To find the biaxial strain in the (001) plane at which AlB7N8 (Cm) has a density of 3.397 g/cm³ (within 0.009 g/cm³), I ran a series of CHGNet 0.3.0 calculations with the chgnet package. The calculations can only be done at 0, +1, +2 and +3 %, not at values in between.

A first calculation at 0 % comes out at 3.468 g/cm³.

Because stretching a crystal usually lowers its density, a result that is too high points toward +2 %. Running that setting gives 3.377 g/cm³.

With the target bracketed by 0 % and +2 %, a run at +1 % between them comes out at 3.422 g/cm³.

The target of 3.397 g/cm³ lies between the results for +1 % and +2 %, which are neighbouring settings, but neither result is within the tolerance. The closest is +2 % at 3.377 g/cm³, and a straight line between the two results would reach the target at about +1.6 %.